### Search for the biaxial strain in the (001) plane that sets the density of Ba2SnO4 (I4/mmm)

At what biaxial strain in the (001) plane does the density of Ba2SnO4 (I4/mmm) reach 6.52 g/cm³, within 0.03 g/cm³? Calculations with PBEsol in VASP are used to answer this. The available settings are limited to -1.5, 0, +1.5 and +3 %.

The first run, at -1.5 %, gives 6.73 g/cm³. So far the value is too high. The next setting, +1.5 %, is chosen on the side indicated by the fact that stretching a crystal usually lowers its density, and it gives 6.47 g/cm³. The target lies between the results at -1.5 % and +1.5 %, so the next run is at 0 %, between the two. It gives 6.60 g/cm³. Between the adjacent settings 0 % and +1.5 % the result crosses 6.52 g/cm³, but neither run is within the tolerance. Of the two, +1.5 % comes closest with 6.47 g/cm³. Interpolating linearly, the target would be reached near +0.9 %.